**Adjusting strain along [0001] under uniaxial stress to reach a specified transverse strain in BaTiO3 (R3m)**

The aim is to find the strain along [0001] under uniaxial stress at which BaTiO3 (R3m) has a transverse strain of -0.093 %, within 0.030 %. Each run is a SevenNet-0 calculation in SevenNet. The available settings are -3, -1.5, +1.5 and +3 %, and runs at any other setting are not possible.

The first run, at -3 %, gives 0.334 %.

A crystal that is stretched in one direction usually shrinks across it. With the value too high, +1.5 % is the next setting, and it yields -0.097 %.

This matches the target within tolerance. Two runs in total.